Strain along [11-20] under uniaxial stress as a handle on the band gap of SiGe (wurtzite)

Here's a search for the strain along [11-20] under uniaxial stress at which SiGe (wurtzite) has a band gap of 0.16 eV (tolerance 0.02 eV). All runs are PW91, done in GPAW. Only -4.5, -3, -1.5 and 0 % are available as settings for the runs, so intermediate values can't be checked directly.

I started at 0 % and got 0.37 eV.

That first value was too high, and because it came from the setting at the edge of the range, there's just one direction left to try. -3 % came next and gave 0.17 eV. Good enough, as it's inside the tolerance, and the search ends there.